**Target effective hole mass: a search through crystals that contain palladium**

This search covers 11 crystals that contain palladium. It looks for an effective hole mass of 0.83 mₑ, within 0.10 mₑ. Each run is a PBE calculation in CP2K for a single candidate. For each candidate, the band gap was calculated earlier. The table below collects these values.

```
candidate            band gap (eV)
ZrTiPd2Sn2 (P-4m2)             0.5
Zr4Ni3PdSn4 (P-43m)            0.3
Rb2Pd3S4 (Fddd)                1.2
Li2PdH4 (I4/mmm)               1.3
LiPd2AsO4 (P4/nmm)             0.6
Rb2Pd3Te4 (Fddd)               0.5
Sr2PdTeO6 (I4/m)               0.7
Rb2Pd3Se4 (Fddd)               0.9
Li2Pd4BiAsO8 (P4mm)            0.5
Zr4NiPd3Sn4 (P-43m)            0.4
Cs2Pd2PtS4 (Fmmm)              1.2
```

Earlier results cover crystals that contain palladium. Within this group, the effective hole mass is mostly larger when the band gap is larger. This trend guides the next choice.

The search starts with Rb2Pd3Se4. The calculated effective hole mass is 1.80 mₑ. Too high. The next pick is LiPd2AsO4, whose band gap is smaller, at 0.6 eV. It gives 1.08 mₑ. The last result is too high. A crystal with a smaller band gap is next. This is ZrTiPd2Sn2, with a band gap of 0.5 eV. It gives 0.77 mₑ. This crystal matches the target of 0.83 mₑ. The search is complete after three runs.